**Searching among crystals of space group P3m1 that contain tellurium for a crystal with a target formation energy**

The formation energy is to be calculated with LDA in VASP 6.6.1, one crystal at a time, until one of 10 crystals of space group P3m1 that contain tellurium is found with a value of 0.1970 eV/atom, within 0.0400 eV/atom.

Known values of the mean atomic mass for the candidates are as follows.

```
candidate,mean atomic mass (u)
TiMoTeS3,61.3
PdTeSe,104.3
Hg3TeS2,132.2
Zn3TeS2,64.6
CdHg5Te3S3,132.9
ScGe2SbTe5,105.6
Cd5HgTe6,127.4
AuSbTe2,143.5
AuBiTe2,165.3
Mg3Te2Se,67.8
```

A guide for the search comes from earlier results for crystals of space group P3m1 that contain tellurium. Within this group, a higher mean atomic mass mostly goes with a higher formation energy. We start with Hg3TeS2. Its formation energy comes out as -0.1737 eV/atom. Because the last result falls short of the target, AuSbTe2 is taken next for its higher mean atomic mass of 143.5 u. Its result is 0.1798 eV/atom. This value satisfies the tolerance, and the search among the crystals stops with this one.